Among 13 crystals of three elements, we look for one whose band gap comes to 3.2 eV within 0.2 eV, calculating the band gap with HSE06+D4 in the unnamed code for one candidate after another. The geometries on which these values rest were obtained earlier by relaxation with PBE. The mean atomic mass is already known for every candidate and is listed in the table below.

```
candidate  structure  mean atomic mass (u)
MgZnO2          P3m1                    30
Ga3As2P         Imm2                    65
CaMg2N2        P-3m1                    23
SrAuAs      P6_3/mmc                   120
MgZnSe2         P3m1                    62
ZnSiO3          Ibam                    28
ZnCdO2          P3m1                    52
ZnSiO3           R-3                    28
Cd2SiO4         Pbam                    45
SrCaO2          R-3m                    40
CaMg2As2       P-3m1                    48
GaIn2N3           Cm                    57
Al2AsP            Cm                    40
```

Earlier results for crystals of three elements show that those with a higher mean atomic mass mostly have a smaller band gap. This guides the choice among the candidates. A first calculation, for ZnSiO3 (Ibam), gives 5.3 eV. The value is above the target, and the next candidate is therefore MgZnSe2, whose mean atomic mass of 62 u is higher. Its result is 2.6 eV. A straight line through the last two results puts the target at a mean atomic mass of about 54 u. Of the candidates left, ZnCdO2 comes nearest, with 52 u, and it gives 1.5 eV. The result for ZnCdO2 departs from the target, against the rule of thumb, which makes clear that the mean atomic mass is not all that counts. The search proceeds nonetheless. To raise the result, a crystal with a lower mean atomic mass is chosen, namely MgZnO2 at 30 u, and it yields 3.1 eV. The value lies within the tolerance, so this is the crystal the search was meant to find.